The runs below seek the pressure at which Cu (fcc) has a Fermi velocity of 10.956 ×10⁵ m/s, within 0.010 ×10⁵ m/s. All of them were carried out with PBE in Elk. The geometries come from an earlier relaxation with PBEsol and were kept as they were for the present calculations. The settings available for runs are 0, 3, 6, 9 and 12 GPa, and each run uses exactly one of them.

At 0 GPa, the starting point, the calculation yields 10.908 ×10⁵ m/s. The search began at one end of the settings, where the result turned out too low. Only one direction was left open after that, and the following run, at 3 GPa, gave 10.959 ×10⁵ m/s. This meets the target of 10.956 ×10⁵ m/s within the tolerance, and the search stopped after two runs in total.